We look for the strain along [0001] under uniaxial stress that gives Ta6CN2 (P312) a density of 15.607 g/cm³, within 0.010 g/cm³. Each run is a PET-OMAD-S calculation in UPET. Runs were possible at a fixed set of settings only. These were -1.2, 0, +1.2 and +2.4 %.

A first calculation at 0 % gives 15.680 g/cm³. It is known that stretching a crystal usually lowers its density. With the value too high, the search turns to +2.4 %. The result there is 15.536 g/cm³. A linear estimate from the last two results points to about +1.2 %. We run the closest setting, +1.2 %, and get 15.606 g/cm³. This is close enough to the target of 15.607 g/cm³. The search stops after three runs.